**Finding the share of As replaced by Sb that gives Be2SiSnAs4 (I-4) a chosen formation energy**

For Be2SiSnAs4 (I-4), I searched for the share of As replaced by Sb that gives a formation energy of 0.037 eV/atom within 0.010 eV/atom, using calculations with PBEsol in VASP 6.6.1. I could only run the calculations at 0, 25, 50, 75 and 100 %.

The first calculation was at 25 %, and the result was -0.089 eV/atom. The value was below the target, but with only one run I did not know in which direction to change the setting. I therefore tried 50 % next and got -0.030 eV/atom. A linear estimate from the last two runs put the target at about 78 %. I could not use that value exactly, so I ran 75 % instead and obtained 0.031 eV/atom. Because this result is within the tolerance of the target, I did not need any further runs.

All of the runs from this section are summarised below in the order they were made.

| share replaced (%) | formation energy (eV/atom) |
|---|---|
| 25 | -0.089 |
| 50 | -0.030 |
| 75 | 0.031 |